Searching crystals that contain barium for a chosen volume per atom

The goal is a crystal with a volume per atom of 40.1 Å³, within 1.0 Å³, from a pool of 10 crystals that contain barium. Calculations with LDA, run in the unnamed code, check the candidates one by one. The mean atomic masses of all candidates are known from the start:

| candidate | structure | mean atomic mass (u) |
|---|---|---|
| BaH2 | P6_3/mmc | 46.45 |
| BaTiO3 | cubic perovskite | 46.64 |
| BaMgSbF | P4/nmm | 75.60 |
| BaS | rock salt | 84.70 |
| BaRh2As2 | I4/mmm | 98.60 |
| BaO | P6_3/mmc | 76.66 |
| BaTe | rock salt | 132.47 |
| BaHCl | P4/nmm | 57.93 |
| BaO | rock salt | 76.66 |
| BaS | zinc blende | 84.70 |

Earlier results for crystals that contain barium show that those with a higher mean atomic mass mostly have a larger volume per atom. This guides the choice of the next candidate. The first candidate is BaH2, with a volume per atom of 15.5 Å³. The value is below the target, so the next choice is BaRh2As2, with a higher mean atomic mass of 98.60 u, and it gives 20.2 Å³. The value falls short, which calls for a higher mean atomic mass. Next comes BaTe, with 132.47 u, and it yields 40.5 Å³. That is close enough to the target to end the search, after three runs, with this crystal.